Searching crystals of space group Cmmm that contain fluorine for a wanted minimum direct gap

Which of 9 crystals of space group Cmmm that contain fluorine has a minimum direct gap of 3.5 eV, within 0.2 eV? The minimum direct gap is calculated with PBEsol in VASP, one candidate at a time.

Before starting, look at the volume per atom of the candidates, which earlier calculations provide:

```
candidate	volume per atom (Å³)
K2YTe2F	30.4
Na2YTe2F	27.8
LiAlF4	9.9
ZnCd3F8	14.4
MgZnF4	11.3
AgAsF4	15.6
Li2YTe2F	26.1
Tl6SiGeF14	16.6
RbKAl2F8	13.5
```

In earlier results for crystals of space group Cmmm that contain fluorine, crystals with a larger volume per atom mostly show a smaller minimum direct gap. That is the rule used here to select candidates.

1. As a first candidate, Li2YTe2F gives 0.9 eV.
2. The result is too low, so the search moves to a smaller volume per atom. For Tl6SiGeF14, with 16.6 Å³, the value is 3.4 eV.

That is close enough to 3.5 eV: Tl6SiGeF14 gives 3.4 eV, and two runs were needed.